The question is which of 8 crystals of four elements reaches a minimum direct gap of 0.166 eV, within 0.040 eV. Each candidate is calculated in turn, with vdW-DF in SIESTA 5.4.2. The crystal structures were relaxed beforehand with PBE+D3(BJ), a different method.

The table gives the known mean atomic mass of each candidate.

```
candidate    structure  mean atomic mass (u)
Ga2In2Se3S        P3m1                  79.8
WMoSe2S2         P-6m2                  83.6
Ga3InTe2Se2       P3m1                  92.1
BiSb3Te3Se3         Cm                 119.4
WMo3Se5S3         P3m1                  80.2
WMoSe2S2            Pm                  83.6
In4Te2SeS           Pm                 103.2
LaBiS2O         P4/nmm                  85.6
```

Guide for the search: in earlier results for crystals of four elements, the minimum direct gap is mostly smaller where the mean atomic mass is higher.

1. In4Te2SeS is calculated first. The minimum direct gap is 0.272 eV.
2. Above the target. Next candidate: BiSb3Te3Se3, with a higher mean atomic mass of 119.4 u. Result: 0.193 eV.

This crystal is the one sought. The search ends.